### Exercise: adjusting the biaxial strain in the (001) plane to set the volume per atom of In5As4P (I-4)

We look for the biaxial strain in the (001) plane that brings the volume per atom of In5As4P (I-4) to 27.357 Å³, with a tolerance of 0.050 Å³, using PBEsol calculations in the unnamed plane-wave code. Calculations can only be run at the following settings: -2, -1, 0, +1 and +2 %.

The first calculation is made at 0 % and gives 27.607 Å³. The value so far is too high. Since stretching a crystal usually gives it more volume, the next setting should be −2 %, which gives 27.100 Å³. From a straight line through the two most recent points, the target lies near −1.0 %. At −1 %, the nearest available setting, the result is 27.360 Å³. This is within the tolerance, so the search stops here.